The task is to tune the thickness of a film with (11-20) faces for Ru (hcp) until its density of states near the Fermi level is 1.442 states/eV per atom, give or take 0.008 states/eV per atom. Each run is a PBE calculation in VASP. The setting is limited to a fixed set. It can take 5.4, 6.8, 8.2 and 9.5 Å, and nothing in between.

The search begins at 6.8 Å, where the value is 1.582 states/eV per atom. This is too high. One run does not show which way to go. So a second run is made at 8.2 Å. It gives 1.511 states/eV per atom. The value moved the right way. It is still short of the target. At 9.5 Å, further on, it is 1.443 states/eV per atom. The tolerance is met, and no further run is needed.